We want to find the biaxial strain in the (001) plane at which TaNbAsP (Imm2) has a mean nearest-neighbour distance of 2.5480 Å, give or take 0.0010 Å. The runs use r2SCAN in VASP 6.6.1. You can choose from -1.5, -0.75, 0, +0.75 and +1.5 %. Other settings cannot be run.

We start at +1.5 % and get 2.5704 Å. We know that stretching a crystal usually moves its atoms apart. With the current value too high, the workflow steps to +0.75 % and obtains 2.5628 Å. Going by a straight line through the two latest results, the target should be at roughly -0.71 %. So we take -0.75 %, the nearest available, and obtain 2.5480 Å. Since the value is within the tolerance, the workflow stops at this point.

For reference, here are all of the runs from this section in the order they were made.

| strain (%) | mean nearest-neighbour distance (Å) |
|---|---|
| 1.5 | 2.5704 |
| 0.75 | 2.5628 |
| -0.75 | 2.5480 |